The strain along [100] under uniaxial stress at which BaSrTi2O6 (Pm) reaches a target volume per atom

The volume per atom of BaSrTi2O6 (Pm) is to be brought to 12.19 Å³, within 0.01 Å³, by adjusting the strain along [100] under uniaxial stress. Each setting is calculated with PET-OMAD-S using UPET. Calculations are available only at the following settings: -3, -1.5, 0, +1.5 and +3 %.

At 0 %, the first run yields 12.27 Å³.

It is known that stretching a crystal usually gives it more volume. With the current value too high, the next run therefore uses -3 % and returns 12.19 Å³.

This value is acceptable, being within the tolerance, and the search concludes with two runs in all.